# Progress report: searching crystals that contain silicon for a chosen mean nearest-neighbour distance

This search covers 13 crystals that contain silicon. The aim is a mean nearest-neighbour distance of 2.749 Å, with a tolerance of 0.030 Å, and the mean nearest-neighbour distance is computed with PBEsol in VASP 6.6.1 for one candidate at a time. To guide the choice, the table gives the mean atomic mass of every candidate, which we already have.

| candidate | structure | mean atomic mass (u) |
|---|---|---|
| SiO2 | Cc | 20.0 |
| Co3PdSi3Ge | Pm | 55.0 |
| Si3Sn3P8 | Pm | 49.2 |
| Y2AlSi2Sn | C2/m | 63.3 |
| GaCu6Si | Pmm2 | 59.9 |
| Si3Sn | P2_1/m | 50.7 |
| Al3Co4SiGe4 | I-42m | 52.9 |
| TaPt6SiGe | P-6 | 161.3 |
| Si3GeAs4SeO | P1 | 55.2 |
| SrCd2Si2 | P-3m1 | 73.7 |
| Tl2SiF6 | Fm-3m | 61.2 |
| Zr5SiSn3 | P6_3/mcm | 93.4 |
| Mn3Ga2Co6Si | I4/mmm | 57.2 |

Earlier results for crystals that contain silicon show that those with a higher mean atomic mass mostly have a larger mean nearest-neighbour distance. We use this to guide the choice of candidates.

We started with Si3Sn, which gives 2.416 Å.

Too low. We therefore moved to a higher mean atomic mass and took SrCd2Si2, with 73.7 u. It yields 2.747 Å.

That matches the target of 2.749 Å within the tolerance, and the search ends after two runs.